For NbTl3Se2S2 (Fmm2), we vary the biaxial strain in the (001) plane and calculate the volume per atom with PBEsol in VASP until it meets 28.0 Å³, within 0.1 Å³. The search is limited to the settings -3.6, -2.4, -1.2 and 0 %.

The search begins at 0 %, with a result of 28.4 Å³. Because stretching a crystal usually gives it more volume, a result that is too high points to -2.4 % as the next setting. That run gives 27.4 Å³.

The last two runs, joined by a straight line, point to roughly -1.0 %. At -1.2 %, the nearest available setting, the result is 27.9 Å³. That is within the tolerance, which ends the search after three runs.